Screening single layers that contain bromine by electron affinity

The target is an electron affinity of 4.3 eV, within 0.1 eV, among 9 single layers that contain bromine. Each candidate's electron affinity is calculated in turn with rSCAN in GPAW 26.7.0. These values rest on structures relaxed with PBEsol.

The band gap for each candidate, from earlier calculations:

```
candidate	band gap (eV)
HgPbBr4	2.41
Al2PBr	0.74
InBr	2.65
MnCdBr2Cl2	2.83
NiBr2	1.72
In2PBr	0.37
CdHgBr4	2.83
In4Br3Cl	2.43
In4BrCl3	2.77
```

The choice of candidates rests on earlier results for single layers that contain bromine: those with a larger band gap mostly have a smaller electron affinity.

The search begins with InBr, whose electron affinity is 2.6 eV.

That is too low, so the next candidate has a smaller band gap: Al2PBr, at 0.74 eV. It gives 4.3 eV.

This is the crystal in question. The search is finished after two runs.